At what strain along [001] under uniaxial stress does the band gap of AlAs (zinc blende) reach 1.232 eV, to within 0.008 eV? We answer this with PBEsol calculations in VASP 6.6.1. Calculations are available only at 0, +1.5, +3 and +4.5 %, so the answer has to be one of these settings.

At 0 %, the starting point, the result is 1.338 eV. Too high at the outermost setting: the remaining candidates all lie on one side. Moving to +3 %, we obtain 1.228 eV.

This lies within the tolerance, so 1.232 eV counts as reached after two runs in total. For the record, interpolating between the runs gives about +2.89 % as the setting for exactly 1.232 eV.